Crystals of four elements: search for a crystal with the required minimum direct gap

Among 9 crystals of four elements, a crystal with a minimum direct gap of 4.069 eV (tolerance 0.090 eV) was sought. Each candidate was calculated in turn with rSCAN in GPAW. The geometries used were taken from prior relaxations with PBEsol. For all candidates, the mean atomic mass was available beforehand, as listed below.

```
candidate	structure	mean atomic mass (u)
Cs4HfPbCl12	R-3m	74.6
YAl2InO6	R32	35.4
ScGa2InO6	P-3m1	39.5
Na3CaYSe4	P-43m	57.1
Sr2GaSbO6	Fm-3m	46.3
Cs2CdPbCl6	P4/mmm	79.8
Al2GaInO6	R3	33.5
Cs2BaSnI6	P4/m	128.3
Ca2ZrSnO6	Fm-3m	38.6
```

Among crystals of four elements, earlier data showed mean atomic mass and minimum direct gap mostly moving in opposite directions: a higher mean atomic mass usually meant a smaller minimum direct gap. Candidates were picked accordingly.

The initial candidate, Na3CaYSe4, yielded a minimum direct gap of 3.259 eV.

With the result too low, the search moved to a lower mean atomic mass: Al2GaInO6 (33.5 u), which gave 4.079 eV.

The result met the target of 4.069 eV within the tolerance, so this was the crystal being sought.